At which share of C replaced by Si does the lattice parameter a of C (diamond) reach 5.1548 Å, give or take 0.0900 Å? Calculations with WC in SIESTA can answer that. Only 0, 12.5, 50, 87.5 and 100 % are available as settings for the runs.

A first calculation at 50 % yields 4.3796 Å. The value is below the target, and it is not yet clear which way the setting should change. At 100 % the result is 5.4576 Å.

A linear estimate from the last two runs points to about 86 %. The nearest setting we can use is 87.5 %, and it gives 5.1833 Å. With this result inside the tolerance, the search is complete after three runs.